# Finding a crystal with a set density of states near the Fermi level among crystals that contain iron

To find the crystal among 12 crystals that contain iron whose density of states near the Fermi level is 0.55 states/eV per atom, within 0.07 states/eV per atom, the candidates were calculated one by one with VASP at the PBEsol level.

For each of the candidates, the mean nearest-neighbour distance had already been calculated previously, and the values are listed below.

\begin{tabular}{lrr}
\hline
candidate & structure & mean nearest-neighbour distance (Å) \\
\hline
FeNiSi4 & R-3m & 2.2962 \\
Fe3Co2Pt & P4/mmm & 2.4557 \\
CrAl2FeGe2 & P-4m2 & 2.5011 \\
Fe2BiAsO6 & R3 & 1.9161 \\
Fe4Ni3Pt & C2/m & 2.4873 \\
FeNi2Pd & Pmm2 & 2.4970 \\
BaSc2FeO6 & R-3 & 2.0006 \\
SmGa2FeNi & I-4m2 & 2.5180 \\
FeTe & rock salt & 2.6630 \\
MnFe2CuGe2 & P3m1 & 2.3886 \\
Fe3Te4 & C2/m & 2.5357 \\
Fe2NiPtB4 & Pm & 1.9707 \\
\hline
\end{tabular}

Earlier results for crystals that contain iron show that those with a larger mean nearest-neighbour distance mostly also have a higher density of states near the Fermi level, and this trend was used to guide the choice of candidates.

The first calculation was done for FeTe, and the result is 2.17 states/eV per atom. Since the result is too high, I chose a crystal with a smaller mean nearest-neighbour distance next, namely BaSc2FeO6 (2.0006 Å), and it gives 0.54 states/eV per atom. That is within the tolerance, which identifies this crystal as the one being searched for.